Which of 12 tin-doped crystals that contain silicon has a change in volume per atom of 2.756 %, within 0.090 %? The change in volume per atom is calculated for one candidate at a time with PBE in VASP. Earlier calculations provide the distance to the site's neighbours for every candidate, as shown below.

```
candidate	crystal structure	defect	mean distance to neighbours (Å)
Si3N4	P6_3/m	Sn-doped, cell of 28 atoms	1.99
Si3Ge9N16	P1	Sn-doped, cell of 28 atoms	2.02
CaAlSi	P-6m2	Sn-doped, cell of 24 atoms	2.58
PdSi	P2_13	Sn-doped, cell of 32 atoms	2.92
FeSi	P2_13	Sn-doped, cell of 32 atoms	2.67
AlW2Si3	P4mm	Sn-doped, cell of 24 atoms	2.77
ZrSi2Ge3N8	Imm2	Sn-doped, cell of 28 atoms	2.14
Si2GeN4	Pm	Sn-doped, cell of 28 atoms	2.00
HfTaSi	Fmmm	Sn-doped, cell of 36 atoms	3.15
Si3Ge3N8	P31c	Sn-doped, cell of 28 atoms	2.00
CoSi2	I4/mmm	Sn-doped, −1.2% biaxial strain in the (001) plane, cell of 24 atoms	2.44
Si5Ge	C2/m	Sn-doped, cell of 24 atoms	2.55
```

Candidates are selected according to a trend among tin-doped crystals that contain silicon: earlier results show that a larger distance to the site's neighbours mostly goes with a smaller change in volume per atom. Starting with Sn-doped CaAlSi, the result is 2.406 %. Since the value is too low, Sn-doped CoSi2 follows, with its smaller distance to the site's neighbours of 2.44 Å. The result is 2.792 %. This meets the target of 2.756 % within the tolerance, so the crystal is the one looked for.